Using vdW-DF-cx in SIESTA, candidates from 9 crystals of space group I-4m2 are calculated one after another until one has a minimum direct gap of 1.6 eV, within 0.1 eV. Earlier calculations give the following mean nearest-neighbour distance for the candidates.

```
candidate  mean nearest-neighbour distance (Å)
AlGa2As3                                2.4832
Mg2Zn3O5                                1.9868
HfBN2Cl                                 1.7956
Sc2H2C                                  2.0229
TiBN2Cl                                 1.7586
Cd2HgTe3                                2.8433
Y2AsPO8                                 1.7534
Cd2HgS3                                 2.5516
ZrBN2Cl                                 1.8036
```

Guide for crystals of space group I-4m2, from earlier results: a larger mean nearest-neighbour distance mostly comes with a smaller minimum direct gap. Calculated first, Cd2HgS3 has a minimum direct gap of 0.6 eV. The result falls short, so the search moves to a smaller mean nearest-neighbour distance: Mg2Zn3O5 (1.9868 Å) yields 1.5 eV. This is the crystal the search was for, and no further candidate is checked.